### Using the pressure to bring the minimum direct gap of BaNaTiBiO6 (F-43m) to a wanted value

Problem: at which pressure does the minimum direct gap of BaNaTiBiO6 (F-43m) reach 1.284 eV, within 0.030 eV? We answer this with PBE calculations in GPAW 26.7.0. Calculations are available only at the following settings: 0, 3, 6 and 12 GPa.

To start, we try 0 GPa, which gives 0.705 eV.

Here the first result is too low, and it came from an extreme setting. That leaves settings on one side only. Taking 6 GPa next, we obtain 1.017 eV.

The linear estimate from the last two runs is about 11.1 GPa. Taking the nearest setting, 12 GPa, we find 1.300 eV.

That value lies close enough to the target of 1.284 eV, and the search stops after three runs.